The task is to find the strain along [11-20] under uniaxial stress that puts the mean nearest-neighbour distance of MgZnO2 (P3m1) at 1.9736 Å, with a tolerance of 0.0006 Å. We calculate with PBEsol, using SIESTA. The available settings are -3, -1.5, 0, +1.5 and +3 %. There are no runs at any other setting.

The first run is at 0 % and gives 1.9773 Å. We know that stretching a crystal usually moves its atoms apart. With the current value too high, that points to -3 %, and the run there gives 1.9706 Å. Draw a straight line through the last two points: it hits the target near -1.7 %. We take -1.5 %, the closest setting, and get 1.9738 Å. So -1.5 % is the answer, with 1.9738 Å. We needed three runs.

The table lists every run described above, in the order in which they were made.

| strain (%) | mean nearest-neighbour distance (Å) |
|---|---|
| 0 | 1.9773 |
| -3 | 1.9706 |
| -1.5 | 1.9738 |